I search 10 crystals of space group P2/m that contain iodine for a band gap of 1.09 eV, within 0.10 eV, calculating each candidate in turn with PBEsol in GPAW. The mean atomic mass of all candidates is known beforehand. It is given in the following table.

```
candidate    mean atomic mass (u)
NaMgHI2                      60.4
MgScSe2I                     70.8
VCuI2F                       77.5
MgInS2I                      66.0
Na3Li3I2Cl4                  40.4
MnGaSe2I                     81.9
MgInTe2I                    104.2
MgGaSe2I                     75.8
MgInSe2I                     84.8
K8SnPbI12                    98.2
```

The choice follows what earlier results show for crystals of space group P2/m that contain iodine, namely that the band gap tends to fall as the mean atomic mass rises. For VCuI2F, the first candidate, the band gap comes out as 0.00 eV. Since this falls short, the next candidate should have a lower mean atomic mass. I choose NaMgHI2, at 60.4 u, and get 2.28 eV. The straight line through the last two results crosses the target at a mean atomic mass near 69.3 u. The nearest candidate still open is MgScSe2I, with 70.8 u, and its result is 1.04 eV. This crystal meets the target, and I end the search.